# A search among crystals that contain hafnium for a chosen mean nearest-neighbour distance

The task here is to find, among 14 crystals that contain hafnium, a crystal whose mean nearest-neighbour distance is 2.188 Å within 0.040 Å. Each candidate is calculated in turn with PET-OMat-S in UPET. The known values of the mean atomic mass for all candidates are collected in the table below.

\begin{tabular}{lrr}
\hline
candidate & structure & mean atomic mass (u) \\
\hline
HfTaNb2N4 & P2/m & 75.16 \\
Hf4ZnAu & C2/m & 162.72 \\
ZrHfV2O8 & P422 & 41.63 \\
HfMo2N3 & P-6m2 & 68.74 \\
ZrHfN & Pmn2\_1 & 94.57 \\
Hf2TaGeO8 & Pmm2 & 61.55 \\
HfFe6Si6 & P6/mmm & 52.47 \\
HfMoN2O2 & C2/m & 55.74 \\
HfCo2Sn & Heusler & 103.77 \\
HfTiGe2O8 & Immm & 41.63 \\
Hf3Ag & Cu3Au type & 160.84 \\
Hf2TiC3 & Immm & 73.48 \\
ZrHfAl2N4 & P2/m & 47.46 \\
HfTa2CrW2 & C2/m & 160.01 \\
\hline
\end{tabular}

Earlier results for crystals that contain hafnium show that those with a higher mean atomic mass mostly have a larger mean nearest-neighbour distance. We use this to guide the choice among the candidates. The first candidate is HfMoN2O2. Its mean nearest-neighbour distance is 1.917 Å. To raise the value, the next candidate is ZrHfN, with a higher mean atomic mass, namely 94.57 u. Its result is 2.246 Å. From a straight line through the two latest results, the target should be near a mean atomic mass of 87.72 u. The nearest candidate left is HfTaNb2N4, at 75.16 u, with a result of 2.210 Å. This is close enough to the target of 2.188 Å, so this is the crystal we set out to find.